Finding the thickness of a film with (100) faces at which TiAl3 (I4/mmm) reaches a chosen density of states near the Fermi level

Calculations with PBE in GPAW are used to find out which thickness of a film with (100) faces brings the density of states near the Fermi level of TiAl3 (I4/mmm) to 0.70 states/eV per atom, to within 0.02 states/eV per atom. A separate method, PBEsol, was used to relax the crystal structures before these calculations were made. No settings other than 3.8, 5.7, 7.6 and 9.5 Å can be used in the calculations.

The value at 7.6 Å, the first setting tried, is 0.74 states/eV per atom.
The value is above the target. Since a single run does not show the direction, a second run at 3.8 Å is needed, and it gives 1.06 states/eV per atom.
The result is further from the target than before. The next run is therefore at 9.5 Å, on the other side, and gives 0.70 states/eV per atom.
The result is within the tolerance, so the search is complete after three runs.